### Biaxial strain in the (0001) plane as a handle on the density of Zn2SeS (P3m1)

In this exercise, the biaxial strain in the (0001) plane is varied until the density of Zn2SeS (P3m1) lies within 0.010 g/cm³ of 4.773 g/cm³. The density is calculated with Stillinger-Weber in LAMMPS. For this exercise, the available settings are limited to -1.5, 0, +1.5 and +3 %.

At 0 %, the first run gives 4.685 g/cm³. So far the result is too low, and it is known that stretching a crystal usually lowers its density. The search therefore continues with −1.5 % and obtains 4.771 g/cm³. With this, the result is within the tolerance and we stop after two runs.